The density of SrSe (rock salt) depends on the biaxial strain in the (001) plane. Target: 4.49 g/cm³, tolerance 0.01 g/cm³. Each run is a PET-MAD-S 1.6 calculation in UPET 0.3.1. The calculations cover 0, +1, +2 and +3 %. No other settings are available.

Start at +1 %. Result: 4.41 g/cm³. Current result: too low. From physics, stretching a crystal usually lowers its density. So the search moves to 0 %. Result: 4.49 g/cm³. The run at 0 % gives 4.49 g/cm³. This is within tolerance. Done in two runs.